Screening mean nearest-neighbour distances of crystals with the Heusler structure

Goal: find, among 13 crystals with the Heusler structure, a crystal whose mean nearest-neighbour distance is 2.5726 Å within 0.0200 Å. Calculations use PET-OMat-S in UPET, one candidate at a time. Below, each candidate with its mean atomic mass, which is known beforehand.

| candidate | mean atomic mass (u) |
|---|---|
| LuInAu2 | 170.93 |
| LuInCu2 | 104.22 |
| ZrNi2Sn | 81.83 |
| LiMg2Zn | 30.23 |
| Co2NiGe | 62.30 |
| TiNi2Ag | 68.28 |
| ScAlAg2 | 71.92 |
| Cu2AuSn | 110.69 |
| VMn2Si | 47.23 |
| LuInAg2 | 126.38 |
| Sc2ZnIr | 86.88 |
| MnCo2Si | 50.22 |
| Cu2AgSn | 88.42 |

Among crystals with the Heusler structure, a higher mean atomic mass has mostly gone with a larger mean nearest-neighbour distance in earlier results, so the choice is made with that in mind.

The search starts with LuInAu2, whose mean nearest-neighbour distance comes out at 2.9873 Å. With the value too high, Cu2AgSn comes next for its lower mean atomic mass of 88.42 u, and it gives 2.7563 Å. Too high. Next is MnCo2Si, which has a lower mean atomic mass (50.22 u), giving 2.4382 Å. The linear estimate from the last two results is a mean atomic mass of about 66.36 u. Of the crystals left, TiNi2Ag, at 68.28 u, is nearest, and it gives 2.6035 Å. A linear estimate from the last two results places the target near a mean atomic mass of 64.90 u. The closest remaining candidate is Co2NiGe (62.30 u), which gives 2.4527 Å. The search ends here with no match after five runs. Going by the results so far and the rule that guided the search, the wanted crystal should have a mean atomic mass between 62.30 u and 68.28 u, but none of the untried candidates falls in that range. The closest result was for TiNi2Ag, at 2.6035 Å.